### Target maximum zone-centre phonon frequency without LO shift: a search through crystals of three elements

The question was which of 11 crystals of three elements came to a maximum zone-centre phonon frequency without LO shift of 693.22 cm⁻¹, within 30.00 cm⁻¹. Candidates were calculated one after the other with r2SCAN+D3(BJ) in VASP 6.6.1.

Listed below is the mean atomic mass of each candidate, known in advance.

```
candidate  structure  mean atomic mass (u)
Ga3InSe4        P3m1                    80
ZrSnS4         P-3m1                    56
In2TeSe          R3m                   109
BiSbTe3         P2/m                   143
GaInO3        Cmc2_1                    47
Ga3InTe4        P3m1                   104
MgSnN2          P3m1                    43
B2PN           P-6m2                    17
In2SeS         P-3m1                    85
Ga3InS4         P3m1                    57
GeSiC2         P-6m2                    31
```

For crystals of three elements, earlier results showed mean atomic mass and maximum zone-centre phonon frequency without LO shift moving in opposite directions: where the mean atomic mass was higher, the maximum zone-centre phonon frequency without LO shift was mostly lower. The candidates were chosen accordingly.

Run 1 was on ZrSnS4. The maximum zone-centre phonon frequency without LO shift came to 360.99 cm⁻¹. Below target, so the search went to B2PN, whose mean atomic mass of 17 u is lower. Result: 1367.48 cm⁻¹. Linear estimate from the last two results: target at a mean atomic mass of about 43 u. Closest remaining candidate was MgSnN2 (43 u). Result: 675.01 cm⁻¹. MgSnN2 met the target with 675.01 cm⁻¹, after three runs.